Finding a crystal with a given refractive index among crystals of three elements

Goal: a refractive index of 2.50, within 0.06. Candidates: 11 crystals of three elements. Method: PBE in VASP, one candidate per run. Relaxation of the structures was done earlier, with PBEsol. Earlier calculations provide the band gap. The table shows it for each candidate.

| candidate | structure | band gap (eV) |
|---|---|---|
| Cs2BrCl | P4/mmm | 4.88 |
| Sc2InN3 | P-3m1 | 1.02 |
| MgSiN2 | I-42d | 3.50 |
| SrCaF4 | P4/nmm | 7.12 |
| Al2CS | P3m1 | 1.64 |
| Sc2GaN3 | P-3m1 | 0.78 |
| GeSiC2 | P3m1 | 2.31 |
| Na4BrCl3 | Pm-3m | 4.87 |
| PbClF | P4/nmm | 3.49 |
| AlBN2 | C2 | 2.65 |
| Li2SnN2 | P-3m1 | 2.10 |

For crystals of three elements, those with a larger band gap mostly have a lower refractive index. This guides the choice.

The calculation for MgSiN2 comes first. It gives a refractive index of 2.10.

That is too low. So a crystal with a smaller band gap is next: Li2SnN2, with 2.10 eV. It gives 2.49.

This crystal matches the target. The search ends.